A search of crystals of space group I-42d for a given minimum optical phonon frequency

Out of 12 crystals of space group I-42d, I looked for one with a minimum optical phonon frequency of 49 cm⁻¹, within 3 cm⁻¹. Each candidate was calculated in turn using PBEsol in the unnamed plane-wave code.

For each candidate, the known mean atomic mass is shown in the table below.

```json
[
  {"candidate": "CuBS2", "mean atomic mass (u)": 34.62},
  {"candidate": "CdPbAs2", "mean atomic mass (u)": 117.36},
  {"candidate": "CdSiP2", "mean atomic mass (u)": 50.61},
  {"candidate": "ZnSnAs2", "mean atomic mass (u)": 83.48},
  {"candidate": "CdPbP2", "mean atomic mass (u)": 95.39},
  {"candidate": "Mg2TeSe", "mean atomic mass (u)": 63.80},
  {"candidate": "LiInSe2", "mean atomic mass (u)": 69.93},
  {"candidate": "MgZnS2", "mean atomic mass (u)": 38.45},
  {"candidate": "CuPN2", "mean atomic mass (u)": 30.63},
  {"candidate": "GaAgTe2", "mean atomic mass (u)": 108.20},
  {"candidate": "ZnSiAs2", "mean atomic mass (u)": 60.83},
  {"candidate": "TlCuTe2", "mean atomic mass (u)": 130.78}
]
```

In earlier results for crystals of space group I-42d, the mean atomic mass and the minimum optical phonon frequency mostly move in opposite directions, with a higher mean atomic mass going with a lower minimum optical phonon frequency, and this guided the choice. For the first candidate, GaAgTe2, the minimum optical phonon frequency is 31 cm⁻¹. The value is below the target, so the next candidate has a lower mean atomic mass. This is CdPbP2 (95.39 u), which gives 48 cm⁻¹. This lies close enough to the target of 49 cm⁻¹, so the search ended with this crystal after two runs.